For GaInSbN (R3m), we look for the biaxial strain in the (10-10) plane at which the volume per atom comes to 22.831 Å³, allowing a deviation of 0.030 Å³. Each run uses PBE in VASP. Calculations are available only at the following settings: 0, +0.8, +1.6 and +2.4 %.

A first calculation at 0 % returns 22.498 Å³. Recall that stretching a crystal usually gives it more volume. The value so far being too low, the next run takes +0.8 %, and the result is 22.651 Å³.

Next, a straight line through the two latest points suggests about +1.74 %. The nearest available choice, +1.6 %, yields 22.822 Å³. With this result inside the tolerance, the search ends after three runs.